# Pressure as a handle on the lattice parameter a of LiAl (Fd-3m)

For LiAl (Fd-3m), we want the pressure that gives a lattice parameter a of 6.249 Å within 0.010 Å. Calculations with PBEsol in SIESTA settle this. We can run the calculations at 0, 2.5, 5 and 7.5 GPa, and at no other settings.

The first run, at 0 GPa, gives 6.336 Å.

So far the result is too high, and pressure usually shortens the lattice parameters. That points to 2.5 GPa as the next setting. It gives 6.243 Å.

That is close enough to the target of 6.249 Å, and the search stops.